Among 10 films that contain cadmium, a crystal with a surface energy of 0.51 J/m², within 0.01 J/m², was sought. Candidates were calculated one after another using PET-MAD-S 1.6+D3(BJ) in UPET. Values of mean nearest-neighbour distance for each candidate, taken from earlier calculations, were as follows.

```json
[
  {"candidate": "Cd5HgS6(010)", "crystal structure": "Cm", "film": "12.6 Å", "mean nearest-neighbour distance (Å)": 2.4858},
  {"candidate": "Cd2HgTe2Se(010)", "crystal structure": "Imm2", "film": "6.9 Å", "mean nearest-neighbour distance (Å)": 2.7089},
  {"candidate": "Cd2SeS(11-20)", "crystal structure": "P3m1", "film": "6.4 Å", "mean nearest-neighbour distance (Å)": 2.5122},
  {"candidate": "ZnBe3Cd2Te3Se3(10-10)", "crystal structure": "P31m", "film": "18.3 Å", "mean nearest-neighbour distance (Å)": 2.3473},
  {"candidate": "Zn4CdSe5(11-20)", "crystal structure": "R3m", "film": "8.1 Å", "mean nearest-neighbour distance (Å)": 2.4172},
  {"candidate": "Na4ZnCdS4(001)", "crystal structure": "I222", "film": "21.8 Å", "mean nearest-neighbour distance (Å)": 2.5404},
  {"candidate": "Cd5Se2S3(010)", "crystal structure": "Cm", "film": "6.3 Å", "mean nearest-neighbour distance (Å)": 2.5072},
  {"candidate": "Mg2CdO3(100)", "crystal structure": "C2/m", "film": "6.6 Å", "mean nearest-neighbour distance (Å)": 2.1144},
  {"candidate": "Cd4HgTe4Se(100)", "crystal structure": "Imm2", "film": "9.1 Å", "mean nearest-neighbour distance (Å)": 2.7170},
  {"candidate": "Cd4SeS3(010)", "crystal structure": "Cm", "film": "6.4 Å", "mean nearest-neighbour distance (Å)": 2.4929}
]
```

Among films that contain cadmium, a larger mean nearest-neighbour distance had mostly gone with a lower surface energy in earlier results, and the choice was guided by this.

1. The search began with Cd4SeS3(010), whose surface energy came out as 0.54 J/m².
2. To bring the value down toward the target, Cd2SeS(11-20) was taken next for its larger mean nearest-neighbour distance of 2.5122 Å. The result was 0.51 J/m².

This crystal was accepted as the one sought, which ended the search.